### Locating a desired maximum zone-centre phonon frequency without LO shift among crystals that contain rubidium

This search covered 12 crystals that contain rubidium and sought a maximum zone-centre phonon frequency without LO shift of 920.75 cm⁻¹, within 100.00 cm⁻¹. Each candidate was calculated individually with SevenNet-l3i5+D3(BJ) using SevenNet 0.13.0.

Each candidate is listed below together with its known mean atomic mass.

\begin{tabular}{lr}
\hline
candidate & mean atomic mass (u) \\
\hline
RbGaH8N4 (P4/n) & 16 \\
RbInH8N4 (P4/n) & 19 \\
RbLiBrCl (R3m) & 52 \\
RbNaI2O8 (R-3m) & 41 \\
RbLiBrF (R3m) & 48 \\
Rb3Cr2Cl9 (P6\_3/mmc) & 49 \\
CsRbCl2 (P4/mmm) & 72 \\
RbN3 (P4/mmm) & 32 \\
RbLiIBr (R3m) & 75 \\
Rb2PtSi2 (P-3m1) & 84 \\
Rb2CaH2Cl2 (P4/mmm) & 41 \\
RbNaHI (P4mm) & 59 \\
\hline
\end{tabular}

Candidates were chosen according to earlier findings for crystals that contain rubidium, in which a higher mean atomic mass mostly accompanied a lower maximum zone-centre phonon frequency without LO shift. The search started with RbN3 and obtained 2198.34 cm⁻¹. The result exceeded the target, so a candidate with a higher mean atomic mass was calculated next. For RbLiBrCl, with 52 u, the result was 275.16 cm⁻¹. A straight line through the last two results placed the target at a mean atomic mass of about 45 u. Of the remaining candidates, RbLiBrF came closest, with 48 u, and gave 309.90 cm⁻¹. Since the value fell short of the target, the next candidate was chosen with a lower mean atomic mass. The calculation for RbNaI2O8 (41 u) yielded 838.09 cm⁻¹. The result met the target of 920.75 cm⁻¹ within the tolerance, and this crystal was taken as the one sought.